Calculations with PBEsol in GPAW are used to find out at which biaxial strain in the (010) plane the density of Li3Al2Bi2 (C2/m) equals 5.18 g/cm³, to within 0.01 g/cm³. The set of settings for which runs can be carried out is fixed to -1, 0, +1 and +2 %.

A first run is made at 0 %. It gives 5.11 g/cm³. Because stretching a crystal usually lowers its density, and the value so far is too low, the workflow moves to −1 %. This run gives 5.19 g/cm³. This result is within the tolerance, so the search ends here. From an interpolation between the calculated runs, the value of exactly 5.18 g/cm³ corresponds to about −0.87 %.